To find the pressure that brings the product of resistivity and mean free path of LaCu2 (P6/mmm) to 10.61 ×10⁻¹⁶ Ω m² (tolerance 0.04 ×10⁻¹⁶ Ω m²), we ran a series of PBEsol calculations in Quantum ESPRESSO. Only the settings 0, 2.5, 5, 7.5 and 10 GPa are accessible in the present set of runs.

The first run, at 0 GPa, gives 10.98 ×10⁻¹⁶ Ω m². 5 GPa was tried next, because the first run, made at the end of the range of settings, gave a value that was too high and left candidates on one side only. It gave 10.60 ×10⁻¹⁶ Ω m². No further settings were tried, as this value falls within the tolerance. The search thus required two runs.